We want to find the share of O replaced by P at which the gap between filled and empty levels of TaInO4 (P2/c) reaches 3.7 eV, within 0.2 eV. We answer this with calculations using N12 in VASP 6.6.1. Before these calculations, the structures had been relaxed with a different method, r2SCAN. Only the following settings are possible for the runs: 0, 3.12, 6.25 and 12.5 %.

We begin with a run at 6.25 %. It gives 0.5 eV.

This is below the target. We cannot yet tell which way to move. A second run at 0 % gives 3.7 eV. That is close enough to the target of 3.7 eV. The search stops here.